The aim here is to find the thickness of a film with (110) faces at which FeCoNi (I4mm) has a net spin moment per atom of 1.74 μB, to within 0.01 μB, using PBEsol in VASP. We can run calculations at 3.5, 5.2, 6.9 and 8.7 Å, and at no other settings.

We start at 8.7 Å, which gives 1.68 μB.

Next came 5.2 Å, which gave 1.74 μB. It was chosen because the first run, made at the outermost setting, had produced a value that was too low, leaving only the settings on one side.

That does it. The run at 5.2 Å gives 1.74 μB, which meets the target after two runs.